## Searching crystals that contain silver for a wanted value of density

Using EAM in LAMMPS, we calculated the density of one candidate at a time, looking among 11 crystals that contain silver for a value of 5.71 g/cm³ within 0.20 g/cm³.

The mean atomic mass of each candidate was already known and was listed in the table below.

| candidate | mean atomic mass (u) |
|---|---|
| Ag3W4 (Fmm2) | 151 |
| Co4Ag3Pd (R-3m) | 83 |
| TaAg3 (Cu3Au type) | 126 |
| FeAg3 (Cu3Au type) | 95 |
| AgW4 (I4/m) | 169 |
| MgAg (CsCl type) | 66 |
| Ta3Ag (Cu3Au type) | 163 |
| NiAg (R-3m) | 83 |
| Co9CuAg2 (Pm) | 67 |
| Co2AgPd (P-6m2) | 83 |
| Cu3Ag3Au2 (P4mm) | 114 |

Earlier data on crystals that contain silver showed a higher mean atomic mass mostly paired with a higher density. The next candidate was chosen with this in mind. For the first candidate, Co9CuAg2, the calculation gave 9.11 g/cm³. Being too high, the result led to the choice of MgAg, a crystal with a lower mean atomic mass of 66 u, which yielded 5.58 g/cm³. With the value inside the tolerance around the target of 5.71 g/cm³, this crystal was the answer, found after two runs.